**Si3Ge3N8 (Pm): setting the lattice parameter a by share of Si replaced by Sn**

Using VASP 6.6.1 with PBEsol, runs for Si3Ge3N8 (Pm) at different values of share of Si replaced by Sn are made until the lattice parameter a comes within 0.04 Å of 8.36 Å. We can run at 0, 33.3, 66.7 and 100 %, with nothing in between.

First run at 100 %: 8.43 Å.

With the starting run at the edge of the range and its value too high, all remaining candidates lie on one side. Result for 66.7 %: 8.25 Å.

Neither 66.7 % nor 100 % comes within tolerance of the target, although the two neighbours bracket 8.36 Å. Of the two, 100 % is closer, at 8.43 Å. By linear interpolation the target would sit at about 87 %.